## Screening of crystals of space group Pm-3m that contain selenium for a target linear thermal expansion coefficient at 300 K

Among 12 crystals of space group Pm-3m that contain selenium, a crystal with a linear thermal expansion coefficient at 300 K of 17.0 ×10⁻⁶/K, within 0.6 ×10⁻⁶/K, is sought. Candidates are calculated one after the other with PBEsol in VASP 6.6.1. Below, the candidates are listed together with their formation energy, known from earlier calculations.

```
candidate  formation energy (eV/atom)
LaY3Se4                       -1.8679
Sr4Te3Se                      -1.7908
Sr4TeSe3                      -1.9547
K8SeS3                        -1.0750
K8Se3S                        -1.0804
Ca4Te3Se                      -1.7195
Na8Se3S                       -1.0432
La4PSe3                       -1.9482
Ca4TeSe3                      -1.9100
Pb4SeS3                       -0.5300
Na8SeS3                       -1.0567
K8Te3Se                       -1.0137
```

For crystals of space group Pm-3m that contain selenium, it is known from earlier results that a higher formation energy mostly goes with a larger linear thermal expansion coefficient at 300 K. Candidates are chosen with this in mind.

A first calculation was made for K8Te3Se, giving 27.9 ×10⁻⁶/K. That is too high, so the next candidate should have a lower formation energy: LaY3Se4, with a formation energy of -1.8679 eV/atom. It gives 12.8 ×10⁻⁶/K. According to a straight line through the last two results, a formation energy of about -1.6303 eV/atom is needed. The nearest remaining candidate, Ca4Te3Se (-1.7195 eV/atom), gave 16.8 ×10⁻⁶/K. With this result, the crystal sought is identified, and the search is stopped.